# Finding the right pressure for a target mean nearest-neighbour distance of Si3C (R3m)

For Si3C (R3m), which pressure brings the mean nearest-neighbour distance to 1.9824 Å, give or take 0.0030 Å? We find out by running Tersoff in LAMMPS. Only the settings 0, 5, 10 and 15 GPa can actually be computed here.

Starting at 10 GPa, we obtain 1.9662 Å. So far the result is too low. We know that pressure usually brings the atoms closer together. That points us to 5 GPa, and this run gives 1.9834 Å. That is within the tolerance, so the search ends here after two runs.